This search determines the strain along [11-20] under uniaxial stress that brings the uniaxial stress of LaScB2O6 (R-3) to 1.243 GPa, within 0.200 GPa. Calculations use vdW-DF-C09 and are performed in SIESTA 5.4.2. Runs are available only at the following settings: -1.5, -0.75, +0.75 and +1.5 %.

Run 1, at -1.5 %: -2.087 GPa.

Because more stretching needs more tensile stress, and the value obtained so far is too low, the search moves to +0.75 %. This run gives 1.168 GPa. The result agrees with the target of 1.243 GPa within the tolerance. The search is complete after two runs.